## Screening crystals of three elements for a target maximum zone-centre phonon frequency without LO shift

The target is a maximum zone-centre phonon frequency without LO shift of 833 cm⁻¹, within 30 cm⁻¹. There are 13 crystals of three elements to choose from. Each is calculated in turn with PBEsol in VASP.

The mean atomic mass is known for all candidates. It is listed below.

| candidate | mean atomic mass (u) |
|---|---|
| ZnNiSn2 (P-3m1) | 90.37 |
| NiAuSn (I4/mmm) | 124.79 |
| ZnPbTe2 (R-3m) | 131.94 |
| VAlO4 (I4_1/a) | 23.65 |
| In2MoO6 (P-31m) | 46.84 |
| AlGaRu2 (P4/mmm) | 74.71 |
| CoNiSe4 (P2/m) | 72.25 |
| In4Sb3P (P-43m) | 106.94 |
| RbCdSb (P4/nmm) | 106.55 |
| NaTaO3 (Pnma) | 50.39 |
| TiAlAg (I4mm) | 60.91 |
| AuBS2 (I-42d) | 67.97 |
| TaNbSb2 (Pc) | 129.34 |

We choose candidates using a trend in earlier results for crystals of three elements. In these, the maximum zone-centre phonon frequency without LO shift is mostly lower when the mean atomic mass is higher.

The search begins with AlGaRu2. Its maximum zone-centre phonon frequency without LO shift is 327 cm⁻¹. Since the value is too low, we move to a lower mean atomic mass. The candidate is In2MoO6 (46.84 u), which gives 783 cm⁻¹. This is under the target. Next is VAlO4, with a lower mean atomic mass of 23.65 u. The result is 826 cm⁻¹. This crystal meets the target. The search took three runs.